Finding, among crystals that contain sulfur, a crystal that meets a required minimum direct gap

Which of 13 crystals that contain sulfur has a minimum direct gap of 2.34 eV, within 0.10 eV? Calculations with HSE06 in VASP answer this, one candidate at a time. Before these calculations were made, the structures had been relaxed with a different method, r2SCAN. For guidance we have the mean atomic mass of each candidate, which is known in advance and given in the following table.

| candidate | structure | mean atomic mass (u) |
|---|---|---|
| MgS2 | R-3m | 29 |
| Y4S3O3 | P2/m | 50 |
| Pb10SeS9 | C2/m | 122 |
| Ga2SeS2 | Imm2 | 57 |
| MgHg4S5 | I-4m2 | 99 |
| Ga2Se2S | Imm2 | 66 |
| ZnPbS2 | P-4m2 | 84 |
| Be2SeS | P-4m2 | 32 |
| SnBiPS6 | R3 | 61 |
| NaS | P6_3/mmc | 28 |
| Cd4Te2SeS | P3m1 | 102 |
| CuCSN | R3m | 30 |
| ZnCu2GeSe2S2 | Fmm2 | 61 |

Earlier results for crystals that contain sulfur show that those with a higher mean atomic mass mostly have a smaller minimum direct gap. This guides the choice among the candidates. Taking Be2SeS as the first candidate, we obtain a minimum direct gap of 3.67 eV. As the last result is too high, we move to ZnPbS2, whose mean atomic mass is higher at 84 u, and obtain 2.29 eV. With this value inside the tolerance, the crystal in question has been found.